Matching a target elastic constant C11 within crystals of space group P-6m2 that contain carbon

Looking among 11 crystals of space group P-6m2 that contain carbon for an elastic constant C11 of 144.33 GPa within 10.00 GPa. Elastic constant C11 is calculated for one candidate at a time, with PET-OMAD-S in UPET.

Earlier calculations give the volume per atom of each candidate:

| candidate | volume per atom (Å³) |
|---|---|
| Ta2V2CN3 | 9.732 |
| Cd3Pb3B2C2 | 19.110 |
| TaW2CN2 | 10.344 |
| Ta2NbCN2 | 10.858 |
| ZrAlWC | 14.659 |
| HfAlWC | 14.391 |
| TiAlWC | 13.170 |
| Nb2SiC | 13.575 |
| TiNb4AlC2 | 14.512 |
| TiNbAlC | 13.919 |
| ZrTiC2 | 11.259 |

Among crystals of space group P-6m2 that contain carbon, a larger volume per atom has mostly gone with a lower elastic constant C11 in earlier results. The choice follows this.

Run 1 is Nb2SiC, with elastic constant C11 at 288.75 GPa. To bring the result down, ZrAlWC was tried, having a larger volume per atom of 14.659 Å³. It gives 278.72 GPa. This is too high, so a crystal with a larger volume per atom is taken next: Cd3Pb3B2C2, whose volume per atom is 19.110 Å³. It gives 103.56 GPa. The search ended without a match after three runs. From the results so far and the search rule, the wanted crystal should have a volume per atom between 14.659 Å³ and 19.110 Å³, but no untried candidate falls in that range. The closest result was that of Cd3Pb3B2C2, at 103.56 GPa.